Which of 13 crystals that contain silicon has a band gap of 2.816 eV, within 0.200 eV? We calculate the band gap one candidate at a time with r2SCANh in the unnamed plane-wave code. Before these calculations, all structures had been relaxed with r2SCAN.

We already have the mean atomic mass for all candidates, as listed below.

| candidate | structure | mean atomic mass (u) |
|---|---|---|
| Zr2SiGeO8 | Cmmm | 34.26 |
| Ca2TiSiO6 | Fm-3m | 25.21 |
| Si3Ge | C2/m | 39.22 |
| Zr2SiGeO8 | Cmm2 | 34.26 |
| Ti2Pt2SiGe | R3m | 97.77 |
| Zr2SiGeO8 | Imm2 | 34.26 |
| HfSi4C5 | I-4 | 35.09 |
| MgSiO3 | R3c | 20.08 |
| Zr2SiGeO8 | I-4m2 | 34.26 |
| Zn3Si2GeP6 | C2 | 42.57 |
| Si6GeSn | Cm | 44.98 |
| Mg3Si2GeP6 | C2 | 32.30 |
| Si3Sn | C2/m | 50.74 |

Among crystals that contain silicon, a higher mean atomic mass has mostly gone with a smaller band gap in earlier results, which helps us decide what to try.

First up is Zr2SiGeO8 (I-4m2). Its band gap is 6.181 eV. Since the result is above the target, we pick a crystal with a higher mean atomic mass, namely Si6GeSn (44.98 u). It gives 1.009 eV. The last two results, joined by a straight line, call for a mean atomic mass of about 41.23 u. We take Zn3Si2GeP6, the nearest remaining match at 42.57 u, and get 1.390 eV. Too low. We move to HfSi4C5, whose mean atomic mass is lower at 35.09 u, and get 2.661 eV. That meets the target of 2.816 eV, and this crystal is the one we were after.